The task is to find, among 8 crystals of space group I4/mmm that contain fluorine, a crystal whose formation energy is -2.21 eV/atom to within 0.02 eV/atom. I run PBE calculations in CP2K for one candidate after another. As a guide, here is the known mean atomic mass of each candidate.

```
candidate  mean atomic mass (u)
Na3Li2F5                   17.8
Na2Li3F5                   16.2
SrPb2F6                    68.4
Na4LiF5                    19.4
MgPb2F6                    61.4
CdPb2F6                    71.2
NaLi2F3                    15.6
ZnPb2F6                    66.0
```

Within crystals of space group I4/mmm that contain fluorine, the earlier data show that a higher mean atomic mass usually means a higher formation energy. This guides which crystal I look at next.

1. My first calculation is for ZnPb2F6, and it gives -2.32 eV/atom.
2. The value falls short of the target, so I move to CdPb2F6, whose mean atomic mass of 71.2 u is higher. The calculation gives -2.22 eV/atom.

This candidate is the one I wanted, found after two runs.